At which pressure does the density of Li2TiZnH8 (P-1) come to 2.747 g/cm³, within 0.040 g/cm³? Calculations with PBEsol, carried out in VASP 6.6.1, are used to answer this. A run may be performed at each of the settings 0, 5, 10 and 15 GPa, but at no other setting.

The initial calculation at 10 GPa yields 2.921 g/cm³. The result so far is too high, and since pressure raises the density, the setting 0 GPa is the appropriate next step. It gives 2.287 g/cm³. The straight line through the two most recent results meets the target at roughly 7.3 GPa. At 5 GPa, the nearest setting available, the result is 2.719 g/cm³. The result agrees with the target of 2.747 g/cm³ within the tolerance, so the search is complete after three runs.

The following table records each of the runs described above, in the order in which they were made.

\begin{tabular}{lr}
\hline
pressure (GPa) & density (g/cm³) \\
\hline
10 & 2.921 \\
0 & 2.287 \\
5 & 2.719 \\
\hline
\end{tabular}